**Target transverse speed of sound: a search among crystals of space group P4_2/mnm**

This memo tracks a search through 9 crystals of space group P4_2/mnm for a transverse speed of sound of 1.571 km/s, within 0.040 km/s. Each candidate is run separately with SevenNet-l3i5 in SevenNet.

We already have the mean nearest-neighbour distance of every candidate from earlier calculations. The table sums it up.

| candidate | mean nearest-neighbour distance (Å) |
|---|---|
| LuPd4P2 | 2.4522 |
| Ta2ZnO6 | 2.0092 |
| CuBi2O6 | 2.0743 |
| CoF2 | 2.0544 |
| NiF2 | 2.0253 |
| Ta2CdO6 | 2.0333 |
| MgSb2O6 | 2.0175 |
| MnF2 | 2.1469 |
| LuCo4P2 | 2.3339 |

Earlier work on crystals of space group P4_2/mnm gives a useful rule of thumb: larger mean nearest-neighbour distance, mostly lower transverse speed of sound. That is what steers the next pick.

First up is LuCo4P2, with a transverse speed of sound of 2.779 km/s.

Since the value is too high, we try LuPd4P2, which has a larger mean nearest-neighbour distance of 2.4522 Å. Result: 1.552 km/s.

This crystal fits the requirement, which wraps up the search after two runs.